# Finding a crystal with a given effective electron mass among crystals that contain selenium

The aim was to find, among 15 crystals that contain selenium, a crystal with an effective electron mass of 0.20 mₑ within 0.02 mₑ. Calculations used r2SCAN+rVV10 in VASP, one candidate after another. The structures used here had been relaxed with PBEsol. Earlier calculations give the minimum direct gap of every candidate. These values are listed below.

```
candidate,structure,minimum direct gap (eV)
Cd4TeSeS2,P3m1,0.32
Cd5Te4Se,R3m,0.84
Cd5Se2S3,R3m,1.07
Zn5PbSe4S2,Cm,2.01
Mg5PbSe4S2,Cm,2.21
Zn5Se2S3,R3m,2.01
MgZnSe2,R-3m,1.19
Cd5PbSe4S2,Cm,1.76
AuAsP2Se7,C2,0.89
ZrSnSe4,I-4,1.39
SeICl,R-3,1.39
Mg5Se2S3,R3m,3.27
Pb7Bi4Se13,C2/m,0.70
CdSe,wurtzite,1.09
Pb2SeSO6,Pm,3.44
```

We guided the choice by a trend seen in earlier results for crystals that contain selenium. Those with a larger minimum direct gap mostly show a larger effective electron mass.

We began with Pb2SeSO6, which gives 0.58 mₑ.

The result exceeds the target. Zn5PbSe4S2, with its smaller minimum direct gap of 2.01 eV, gives 0.21 mₑ.

The result lies within the tolerance. This crystal is the one sought for a target of 0.20 mₑ, found after two runs.